There are 15 candidates, all of them crystals that contain nitrogen. We want one with a mean nearest-neighbour distance of 1.8182 Å, accurate to 0.0300 Å. The calculations use MS0, run in VASP. The following table lists the mean atomic mass of each candidate, which is known beforehand.

| candidate | structure | mean atomic mass (u) |
|---|---|---|
| Hf4CN3 | Cmmm | 96.00 |
| Nb4CN3 | Cmmm | 53.21 |
| YZrN2 | R-3m | 52.04 |
| Ti2N2O | Cmc2_1 | 27.95 |
| CsZn4AsN2 | P4/mmm | 62.17 |
| Zr2N2O | I4/mmm | 45.29 |
| ZrHfN2O | I4mm | 62.75 |
| HfTiN2O | I4mm | 54.07 |
| LuZrN2 | R-3m | 73.55 |
| CN | Pnnm | 13.01 |
| Zr2N | Pnnm | 65.48 |
| SrTaNO2 | P4mm | 62.91 |
| AgPN2 | I-42d | 41.71 |
| LaZrN2 | R-3m | 64.54 |
| Si2N2O | Cmc2_1 | 20.04 |

Earlier results for crystals that contain nitrogen show a trend. Those with a higher mean atomic mass mostly have a larger mean nearest-neighbour distance. We use this to guide the choice. Step 1: calculate CN. The result is 1.4318 Å. We are below the target. We therefore move to a higher mean atomic mass. The candidate AgPN2 has 41.71 u and gives 1.8278 Å. The result agrees with the target 1.8182 Å within the tolerance. The search ends with this crystal after two runs.